Our question concerns SnO2 (P4_2/mnm): for which biaxial strain in the (001) plane is its volume per atom equal to 12.448 Å³, within a tolerance of 0.020 Å³? We answer it by calculation, using GPAW with PBEsol. The calculations can be carried out only at the following settings: -1, 0, +1 and +2 %.

Our starting point is 0 %, which gives 12.115 Å³.

The current value is too low. From physics we expect the following: stretching a crystal usually gives it more volume. Following this, we continue with +2 % and obtain 12.441 Å³.

The result meets the target of 12.448 Å³ within the tolerance, and no further runs are needed.